# Adjusting the share of B replaced by Al until BP (zinc blende) has the required lattice parameter a

The question is which share of B replaced by Al gives BP (zinc blende) a lattice parameter a of 5.465 Å, to within 0.050 Å. I answered it with SevenNet-l3i5 calculations in SevenNet. Runs are only available at 0, 25, 75 and 100 %.

I started at 75 % and got 5.216 Å. Too low, but one run can't show which way to move. A second run at 100 %: 5.500 Å.

That is within the tolerance, so the search stops here. Between the runs, exactly 5.465 Å corresponds to about 96.9 % by interpolation.